# SnO2 (rutile): the share of Sn replaced by Si that gives a chosen Young's modulus

The question here is the share of Sn replaced by Si at which the Young's modulus of SnO2 (rutile) comes to 246.5 GPa, within 5.0 GPa. It is answered by calculations with PBEsol in VASP 6.6.1. Calculations can be done at 0, 25, 50, 75 and 100 % and at no other setting.

The first run, at 100 %, gives 511.4 GPa. A value that is too high at the outermost setting leaves a single direction open. The search therefore continues with 50 % and obtains 248.5 GPa. With this value the target of 246.5 GPa is met, and no further run is needed.